# Finding the pressure that gives HfCoSi (half-Heusler) a chosen density

This example asks at which pressure the density of HfCoSi (half-Heusler) equals 9.208 g/cm³, to within 0.030 g/cm³. We answer it by calculations in GPAW with RPBE. Calculations are available only at the following settings: 0, 3, 6 and 12 GPa.

We start at 3 GPa and obtain 9.042 g/cm³. The value so far is too low. Since pressure raises the density, the next setting should lie on the side this indicates, so we try 12 GPa. It gives 9.519 g/cm³.

A straight line through the last two runs reaches the target at about 6.1 GPa. The nearest available setting is 6 GPa, which gives 9.210 g/cm³. The result lies within the tolerance, so no further runs are needed.

The following table gathers every run from this section, in the order in which it was performed.

```
pressure (GPa),density (g/cm³)
3,9.042
12,9.519
6,9.210
```